Picking from crystals of three elements a crystal with the right volume per atom

To find a crystal with a volume per atom of 14.65 Å³ (within 0.50 Å³) among 8 crystals of three elements, I ran r2SCAN calculations in VASP, one candidate after another. We already have the mean atomic mass for all of them, as listed here.

| candidate | structure | mean atomic mass (u) |
|---|---|---|
| Si3Pb5C2 | Cm | 114.4 |
| Ge2SnC | P-6m2 | 69.0 |
| ZnSnAs2 | P-4m2 | 83.5 |
| SrIF | P4/nmm | 77.8 |
| SrBrF | P4/nmm | 62.2 |
| Sr2CaBi2 | P-3m1 | 126.7 |
| ScIn2N3 | P-3m1 | 52.8 |
| ZnHg3Se4 | Amm2 | 122.9 |

Past results for crystals of three elements show the mean atomic mass and volume per atom rising together for the most part, with a higher mean atomic mass generally meaning a larger volume per atom. That shaped the order of the search.

The first candidate was ZnHg3Se4, with a volume per atom of 27.82 Å³. That is too high, so the next candidate had a lower mean atomic mass: SrBrF, at 62.2 u. It gave 21.97 Å³. Too high, so I moved to a crystal with a lower mean atomic mass, namely ScIn2N3 (52.8 u), which gave 12.27 Å³. No luck, I'm sorry to say. The search is done, and whilst the results and the guiding rule suggest a mean atomic mass somewhere from 52.8 u to 62.2 u, there isn't an untried candidate within those bounds. Of everything tested, ScIn2N3 came nearest, at 12.27 Å³.